The task is to pick out, among 12 crystals that contain oxygen, one with a linear thermal expansion coefficient at 300 K of 5.3 ×10⁻⁶/K, within 0.4 ×10⁻⁶/K. Each candidate is calculated in turn with PBEsol in VASP 6.6.1. What earlier calculations tell us about the bulk modulus of the candidates is summarised in this table.

```
candidate          bulk modulus (GPa)
Cu3AgO2 (R-3m)                   88.9
Zr3TiO8 (C222)                  185.4
SrCuO2 (P4/mmm)                 122.5
WMoPb2O8 (I-4)                   74.6
NaO (Immm)                       48.7
AlBO3 (R-3c)                    216.8
ZnSO4 (I-4)                      19.1
Ba2CuO3 (Immm)                   93.7
ZnSiO3 (R-3)                    206.3
ZrSiO4 (I4_1/a)                 243.5
Y2SO2 (P-3m1)                   127.6
GaIn2Cu3O6 (C2/m)               144.3
```

For crystals that contain oxygen, previous calculations show that those with a higher bulk modulus usually have a smaller linear thermal expansion coefficient at 300 K, and the search makes use of this trend.

1. The search starts with SrCuO2, which gives 13.2 ×10⁻⁶/K.
2. The value lies above the target. A higher bulk modulus is needed, and ZnSiO3, with 206.3 GPa, gives 7.5 ×10⁻⁶/K.
3. A straight line through the last two results puts the target at a bulk modulus of about 238.6 GPa. Of the crystals left, ZrSiO4 comes closest with 243.5 GPa, and it gives 4.3 ×10⁻⁶/K.
4. A linear estimate places the target at a bulk modulus of around 231.9 GPa, so the next candidate is AlBO3, whose bulk modulus is 216.8 GPa. It gives 5.4 ×10⁻⁶/K.

That is within the tolerance, so this crystal is the one the search was looking for, found after four runs.